Search over pressure for a target elastic constant C44 of C (diamond)

The aim is an elastic constant C44 of 586.6 GPa for C (diamond), within 1.0 GPa, and the pressure needed for it is determined by calculation (PBEsol, Quantum ESPRESSO 7.5). Only the settings 0, 2, 4, 6 and 8 GPa are available for the runs.

A first run was made at 0 GPa, giving 574.9 GPa. As the value from the first run, made at the edge of the available settings, was too low, only settings on one side are left to be considered. The run with 4 GPa gives 586.2 GPa. The result lies within the tolerance of the target, and no further runs are made. In total, two runs were required.